Calculations with EAM in LAMMPS 22 Jul 2025 are used to determine the biaxial strain in the (001) plane at which NiCu5 (C2/m) reaches a mean nearest-neighbour distance of 2.53 Å, allowing a deviation of 0.01 Å. Calculations are available only at -2.25, -1.5, -0.75 and 0 %, so the answer can be given only in terms of these settings.

The search begins at 0 %, where the calculation yields 2.55 Å.

It is established that stretching a crystal usually moves its atoms apart. As the value found up to this point is too high, the search continued at −0.75 %, where the calculation gave 2.53 Å.

With this value inside the tolerance, the search is complete, having taken two runs in total.